**Target band gap within a set of crystals that contain lanthanum**

Among 10 crystals that contain lanthanum, one is sought whose band gap equals 3.246 eV to within 0.100 eV. Calculations with LDA in VASP 6.6.1 are made for a single candidate at a time. The crystal structures were relaxed beforehand with HSE06, a different method from the one used for the values here.

For each candidate, the mean atomic mass is available in advance, as follows.

| candidate | structure | mean atomic mass (u) |
|---|---|---|
| Ba2LaNbO6 | C2/m | 60.25 |
| LaLuAl2O6 | P-3m1 | 46.38 |
| LaTaO4 | Pbca | 63.98 |
| LaZnPO | P4/nmm | 62.82 |
| Ba2LaRuO6 | P-1 | 61.06 |
| La2NiSe4 | I4/mmm | 93.20 |
| LaGa2Ag3O6 | C2/m | 58.16 |
| LaGaO3 | R-3c | 51.33 |
| La2NiS4 | I4/mmm | 66.39 |
| LaLuGa2O6 | R32 | 54.93 |

The choice is guided by earlier results for crystals that contain lanthanum, in which a higher mean atomic mass usually accompanies a smaller band gap.

1. The search starts with LaGa2Ag3O6, which gives 1.032 eV.
2. The value falls short of the target, so the next candidate should have a lower mean atomic mass. LaLuAl2O6, at 46.38 u, gives 3.246 eV.

With this the search is complete after two runs: this is the crystal required.